Search over strain along [111] under uniaxial stress for a target transverse strain of InSb (zinc blende)

I searched for the strain along [111] under uniaxial stress that gave InSb (zinc blende) a transverse strain of -0.271 % within 0.040 %, calculating each setting with PBEsol in Quantum ESPRESSO. Runs were possible at -1.6, -0.8, +0.8 and +1.6 % and at no other settings.

Starting at -0.8 %, I got 0.209 %.

The result so far was too high, and a crystal that is stretched in one direction usually shrinks across it. That pointed to +1.6 % as the next setting, which gave -0.373 %.

The results at -0.8 % and +1.6 % bracketed the target, so I ran +0.8 % next, between them, and got -0.197 %.

The search ended without a match. -0.271 % lay between the results for the neighbouring settings +0.8 % and +1.6 %, yet both missed it by more than the tolerance. I reported +0.8 %, which gave -0.197 %, as the closest. Linear interpolation between the two put the target at roughly +1.14 %.

For reference, these were all the runs, in the order they were done:

```
strain (%)  transverse strain (%)
-0.8                        0.209
1.6                        -0.373
0.8                        -0.197
```